The aim is to find the strain along [010] under uniaxial stress at which the band gap of Al5Ga2InSb2As6 (Pm) reaches 0.577 eV, within 0.007 eV. Calculations with PBEsol in GPAW 26.7.0 answer this. The available runs cover the settings -2, -1, 0, +1 and +2 %. No other setting can be run.

The first run, at 0 %, gives 0.597 eV.

The result lies above the target. To find the direction, a second run follows at -1 %, giving 0.564 eV.

No available setting gives a result within the tolerance. The target of 0.577 eV is bracketed by the neighbouring settings -1 % and 0 %. Of these, -1 % comes closest, with 0.564 eV. A straight line through the two results meets the target at roughly -0.6 %.